The search covers 14 films with (101) faces. For each candidate, VASP calculates the ionisation energy with LDA. The target is 6.30 eV, with a tolerance of 0.20 eV. The table below gives the known band gap of each candidate. The values are taken from earlier calculations.

```
candidate      crystal structure                    film  band gap (eV)
Ge(101)                   I4/mmm        10.3 Å, H-capped           0.46
GeO2(101)                 rutile                   4.8 Å           3.38
Zn2GeS4(101)               I-42m                  14.0 Å           2.41
Bi2SeO2(101)              I4/mmm                  11.0 Å           1.32
Ge3S2O4(101)                   –   7 Å, S at the surface           1.09
YClO(101)                 P4/nmm                   9.9 Å           4.21
C(101)                    I4/mmm         6.5 Å, H-capped           2.41
Ge3Se2O4(101)                  –  7 Å, Se at the surface           0.60
TlSe(101)                 I4/mcm                   7.8 Å           0.49
InTlSe2(101)              I4/mcm                   5.1 Å           1.59
TiBrCl(101)               P4/nmm                  10.8 Å           0.26
InTlTe2(101)              I4/mcm                  10.7 Å           0.43
Mg4SiGe(101)              P4/mmm                  14.5 Å           0.30
SiO2(101)               P4_12_12                   8.0 Å           5.37
```

In earlier results for films with (101) faces, the band gap and the ionisation energy mostly rise together. Candidates with a larger band gap are therefore expected to have a higher ionisation energy. This guides the choice.

The first calculation is for YClO(101). The ionisation energy is 6.67 eV. Since the value is too high, the next crystal needs a smaller band gap. GeO2(101) has a band gap of 3.38 eV. Its calculated value is 8.55 eV. GeO2(101) breaks the expected tendency. Its result is further from the target than before. The band gap is therefore not the only factor. Since the value is too high, the next crystal needs a smaller band gap. Bi2SeO2(101) has a band gap of 1.32 eV. Its calculated value is 4.80 eV. The value falls short of the target. A crystal with a larger band gap is chosen next: Zn2GeS4(101), at 2.41 eV. It gives 6.39 eV. This crystal is the one that was looked for. The search ends here.